Identification of a crystal with a prescribed refractive index at 589 nm with excitons among crystals that contain nitrogen

Which of 9 crystals that contain nitrogen has a refractive index at 589 nm with excitons of 2.34, within 0.01, is examined here with HSE06+BSE in VASP, the refractive index at 589 nm with excitons being calculated for one candidate at a time. Prior to these calculations, the structures were relaxed with r2SCAN+rVV10. Each candidate's mean atomic mass, already known, is given in the table below.

| candidate | mean atomic mass (u) |
|---|---|
| GaB2N3 (Amm2) | 22.23 |
| AlB2N3 (Cm) | 15.10 |
| BN (R3m) | 12.41 |
| Ga5BN6 (P-62m) | 36.96 |
| Ga2BN3 (Amm2) | 32.05 |
| GaN (P-6m2) | 41.87 |
| BN (P6_3/mmc) | 12.41 |
| BN (zinc blende) | 12.41 |
| BN (wurtzite) | 12.41 |

Earlier results for crystals that contain nitrogen show that those with a higher mean atomic mass mostly have a higher refractive index at 589 nm with excitons. This trend was used to guide the choice of candidates.

1. The first candidate is BN (wurtzite), for which a refractive index at 589 nm with excitons of 2.16 is obtained.
2. The result lies below the target. Accordingly, Ga2BN3, whose mean atomic mass of 32.05 u is higher, is calculated next and gives 2.34.

The target of 2.34 is reached within the tolerance, and the search was completed after two runs with this crystal.